We ask which of 12 films that contain nitrogen has a density of states near the Fermi level of 0.37 states/eV per atom, within 0.02 states/eV per atom. The density of states near the Fermi level is calculated with PBE in Quantum ESPRESSO, one candidate at a time. Earlier calculations provide the mean nearest-neighbour distance for all of the candidates, summarised in the table that follows.

| candidate | crystal structure | film | mean nearest-neighbour distance (Å) |
|---|---|---|---|
| ZrInCN(110) | P4/mmm | 9.3 Å | 2.2123 |
| ZrTiNb2N4(010) | C2/m | 4.7 Å | 2.0578 |
| LaNiBN(001) | P4/nmm | 7.5 Å | 1.9261 |
| TaWN2(11-20) | P3m1 | 9.2 Å | 1.9999 |
| ZrHfTi2N4(11-20) | R-3m | 4.7 Å | 2.0977 |
| Zr2HfN3(10-10) | P-3m1 | 11.2 Å | 2.1823 |
| Zr2GaInC2N2(110) | – | 9 Å, Ga at the surface | 2.1645 |
| Sr2N(11-20) | R-3m | 9.6 Å | 2.4343 |
| Zr3MoN4(11-20) | P-6m2 | 4.7 Å | 2.0750 |
| Nb2CN(100) | C2/m | 13.4 Å | 2.1616 |
| ZrHf3N4(100) | Imm2 | 7.9 Å | 2.1676 |
| TiSiN2(11-20) | R-3m | 5.6 Å | 1.9053 |

Earlier results for films that contain nitrogen show that those with a larger mean nearest-neighbour distance mostly have a lower density of states near the Fermi level. This trend guides the choice among the candidates. We begin with ZrHfTi2N4(11-20), for which the calculation gives 0.60 states/eV per atom. As the value is too high, the next candidate should have a larger mean nearest-neighbour distance. For ZrInCN(110), with 2.2123 Å, the calculation gives 0.21 states/eV per atom. From a linear estimate based on the last two results, the target should lie at a mean nearest-neighbour distance near 2.1653 Å. The nearest remaining candidate, Zr2GaInC2N2(110) at 2.1645 Å, gives 0.26 states/eV per atom. Being below the target, this result leads us to Nb2CN(100), which has a smaller mean nearest-neighbour distance of 2.1616 Å. The calculation returns 0.38 states/eV per atom. This crystal is therefore the one being looked for, and the search stops.